Finding the pressure that sets the mean nearest-neighbour distance of Sr3ZrTi2O9 (P4/mmm)

Question: at which pressure does the mean nearest-neighbour distance of Sr3ZrTi2O9 (P4/mmm) reach 2.107 Å, within 0.001 Å? We answer this with rigid-ion Morse calculations in LAMMPS 22 Jul 2025. Runs can be done at 0, 2, 4 and 8 GPa and nowhere else. Any answer has to come from one of these settings.

Run 1 is at 0 GPa and gives 2.137 Å. So far the result is too high. From physics, pressure usually brings the atoms closer together. The next setting is chosen on the side this points to. 4 GPa gives 2.121 Å. The last two runs suggest, by a straight line, a setting of about 7.5 GPa. The closest we can use is 8 GPa. It gives 2.107 Å. The result falls within the tolerance. The search is done, with three runs in total.

This table gathers all runs described so far. Each row is one run, in order.

```json
[
  {"pressure (GPa)": 0, "mean nearest-neighbour distance (Å)": 2.137},
  {"pressure (GPa)": 4, "mean nearest-neighbour distance (Å)": 2.121},
  {"pressure (GPa)": 8, "mean nearest-neighbour distance (Å)": 2.107}
]
```